The task is to identify which of 11 crystals that contain magnesium reaches a Young's modulus of 43 GPa within 4 GPa. Calculations with PBE in VASP 6.6.1 treat one candidate at a time.

Earlier calculations give the volume per atom of each candidate, listed in the following table.

```
candidate,volume per atom (Å³)
MgZnO2 (I-42d),12.272
MgCdPCl (Pmm2),27.175
Mg4ZnO5 (Immm),9.706
MgHgSe2 (P-4m2),28.760
MgAgP (P-62m),17.716
Mg2Si (antifluorite),21.436
MgSe (wurtzite),26.902
Mg4N (Pm-3m),17.180
Sr2MgBiO6 (Fm-3m),14.108
K2Mg2SbP (P3m1),35.638
MgCdGe2As4 (I-4),25.903
```

Within crystals that contain magnesium, earlier results link a larger volume per atom to a smaller value of Young's modulus in most cases. The candidates are chosen accordingly.

First, Mg4ZnO5 is calculated, giving a Young's modulus of 255 GPa. Too high a value calls for a larger volume per atom, so K2Mg2SbP (35.638 Å³) follows. It gives 22 GPa. The result lies below the target. The search therefore moves to MgHgSe2, whose volume per atom is smaller at 28.760 Å³, and obtains 40 GPa. This crystal matches the target 43 GPa, so the search stops here after three runs.